Which pressure gives VWO5 (I4mm) a density of 4.67 g/cm³, within 0.01 g/cm³, is determined here by calculations with r2SCAN in VASP. Runs could be performed at 0, 2.5, 5 and 7.5 GPa and at no other settings.

At 0 GPa, the first run yields 4.51 g/cm³. The value so far was too low. Since pressure raises the density, the next run moved to 5 GPa, which gave 4.67 g/cm³. The result falls within the tolerance, which concluded the search.